This section determines the pressure at which GaBN2 (P-6m2) has an effective electron mass of 0.45 mₑ, to within 0.01 mₑ, using r2SCAN+D3(BJ) calculations in VASP. Only a fixed set of settings could be run, namely 0, 1, 2, 3 and 4 GPa.

A first run at 0 GPa resulted in 0.63 mₑ. Since the first result, taken at the outermost setting, was too high, only one direction was left to explore. The next run used 2 GPa and returned 0.51 mₑ. From a straight line through the previous two runs, I estimated about 3.0 GPa. The nearest setting available was 3 GPa, where the value came out as 0.48 mₑ. A linear estimate from the last two results puts the target near 4.0 GPa. I used the closest available setting, 4 GPa, which gave 0.45 mₑ. This falls within the tolerance, and the search was complete.